## Search among crystals of space group R-3m that contain selenium for a crystal with a given elastic constant C13

This search looked for a crystal among 10 crystals of space group R-3m that contain selenium whose elastic constant C13 was 39.9 GPa to within 1.0 GPa. Each candidate was calculated separately with PBEsol in VASP 6.6.1.

Values of formation energy for each candidate, taken from earlier calculations, were as follows.

```
candidate  formation energy (eV/atom)
NaInSe2                       -0.8001
Ge2SeS                        -0.2501
Pb2SeS                        -0.5433
RbLaSe2                       -1.7844
NaGaSe2                       -0.7312
RbBiSe2                       -0.7779
LiYSe2                        -1.7222
SnPbSe2                       -0.4908
Sn2SeS                        -0.4500
Sn2SeO3                       -1.2583
```

Candidates were picked using a trend seen in earlier results for crystals of space group R-3m that contain selenium, where those with a higher formation energy mostly showed a higher elastic constant C13.

1. The first calculation, for NaGaSe2, gave 22.3 GPa.
2. To bring the value up toward the target, Ge2SeS was taken next for its higher formation energy of -0.2501 eV/atom. The result was 46.2 GPa.
3. A straight line through the last two results put the target at a formation energy of about -0.3769 eV/atom. Of the remaining candidates, Sn2SeS came nearest, with -0.4500 eV/atom, and it gave 46.0 GPa.
4. The value was too high. The search moved to a lower formation energy with Pb2SeS (-0.5433 eV/atom), which gave 44.2 GPa.

Outcome of the search: no match. Following the results and the rule used to choose candidates, the formation energy of the wanted crystal was expected to lie between -0.7312 eV/atom and -0.5433 eV/atom. No untried candidate was in that window. The closest value, 44.2 GPa, came from Pb2SeS.